# Searching crystals of two elements for a wanted mean nearest-neighbour distance

We search 10 crystals of two elements for a mean nearest-neighbour distance of 2.64 Å, allowing 0.03 Å either way. One candidate at a time, the mean nearest-neighbour distance is calculated with SevenNet-0 in SevenNet 0.13.0. Here is the mean atomic mass of each candidate, known before the search begins.

```
candidate  structure  mean atomic mass (u)
MnO         wurtzite                 35.47
W2Mo          I4/mmm                154.54
FePd       CsCl type                 81.13
NbO2        P4_2/mnm                 41.63
IrRu          P4/nmm                146.64
CeO        rock salt                 78.06
Lu2O3           R-3c                 79.59
ScBi       rock salt                126.97
CoAg         WC type                 83.40
Cu3N       ReO3 type                 51.16
```

We can use what earlier results tell us about crystals of two elements. In these, the ones with a higher mean atomic mass mostly also have a larger mean nearest-neighbour distance, and this steers the search.

We begin with Lu2O3, which gives 2.19 Å.

The value lies below the target, so we turn to ScBi, whose mean atomic mass of 126.97 u is higher. It comes out at 3.02 Å.

The value lies above the target, so we turn to CoAg, whose mean atomic mass of 83.40 u is lower. It comes out at 2.71 Å.

That is too high, so next we take a crystal with a lower mean atomic mass: FePd, whose mean atomic mass is 81.13 u. It gives 2.64 Å.

So this crystal is the one we were searching for, and we can stop here.